Using VASP 6.6.1 and PW91, the formation energy of 9 crystals that contain aluminium is calculated one candidate at a time until a value of -0.40 eV/atom within 0.08 eV/atom is found. The table below lists the mean nearest-neighbour distance of each candidate, taken from earlier calculations.

| candidate | structure | mean nearest-neighbour distance (Å) |
|---|---|---|
| ScAlO3 | C2/c | 1.9238 |
| SrAl2B2Se7 | R32 | 2.1380 |
| Al3Ni2Cu | P4mm | 2.4712 |
| AlGa2InO6 | R3 | 1.9490 |
| Ti3Al2W3C4 | P-3m1 | 2.2346 |
| Nb6AlIn | Pm-3 | 2.6367 |
| Ti3Nb3Al2C4 | P-3m1 | 2.2675 |
| AlCo2Mo | P4/mmm | 2.5461 |
| NbAlCo2 | P4/mmm | 2.5803 |

A trend is known from earlier results for crystals that contain aluminium: a larger mean nearest-neighbour distance mostly goes with a higher formation energy. It is applied here to guide the choice. The formation energy of Ti3Al2W3C4, taken first, comes out as -0.53 eV/atom. A larger mean nearest-neighbour distance is sought because the last value is too low. The candidate Al3Ni2Cu (2.4712 Å) is taken and gives -0.43 eV/atom. This result is close enough to -0.40 eV/atom, and the crystal is taken as the one sought. In total, two runs were made.